Using PBE in SIESTA, we look for the pressure at which NbAl4Mo (F222) has a density of 5.252 g/cm³, give or take 0.030 g/cm³. The workflow can run calculations only at 0, 5, 10 and 15 GPa.

At 0 GPa, the first calculation gives 5.074 g/cm³. The next run uses 5 GPa. It was chosen because the value so far is too low and because pressure raises the density. The result is 5.261 g/cm³. This meets the target within the tolerance, and the search is complete after two runs.